## Finding the biaxial strain in the (0001) plane that gives Ge (P6_3/mmc) the wanted volume per atom

We look for the biaxial strain in the (0001) plane that gives Ge (P6_3/mmc) a volume per atom of 22.94 Å³, within 0.10 Å³. Each run is a PET-OMat-S calculation in UPET 0.3.1. You can run the calculation at -2.4, -1.2, 0, +1.2 and +2.4 %, but at no other setting.

Run 1 is at 0 %. We get 23.97 Å³.

The value so far is too high. Since stretching a crystal usually gives it more volume, we move to -1.2 %. It gives 23.48 Å³.

A straight line through the last two points crosses the target near -2.5 %. The closest setting we can run is -2.4 %. It gives 23.01 Å³.

We are close enough to 22.94 Å³ now, so we stop. In total we made three runs.